At what strain along [110] under uniaxial stress does the volume per atom of CsKSiF6 (F-43m) come to 17.45 Å³, within 0.01 Å³? I answered this with PET-OMAD-S calculations in UPET 0.3.1. In practice, runs were possible at the following settings and no others: -0.75, 0, +0.75 and +1.5 %.

At 0 %, the first calculation gives 17.48 Å³. It is known that stretching a crystal usually gives it more volume. As the result up to this point was too high, this pointed towards -0.75 %, which gave 17.45 Å³. The result is within the tolerance of the target, so the search finished after two runs.